I want the lattice parameter c of Ag6AsPS6 (R3) to come to 9.1286 Å, within 0.0200 Å, and I search for the pressure that achieves this with r2SCAN calculations in VASP. For this exercise, runs are possible at 0, 0.5, 1 and 1.5 GPa only.

At 0 GPa, the first result is 9.2524 Å. The value so far is too high. Since pressure usually shortens the lattice parameters, I know which side to search on, and I try 0.5 GPa next. It gives 9.1326 Å. Close enough: the search finishes here, after two runs in total.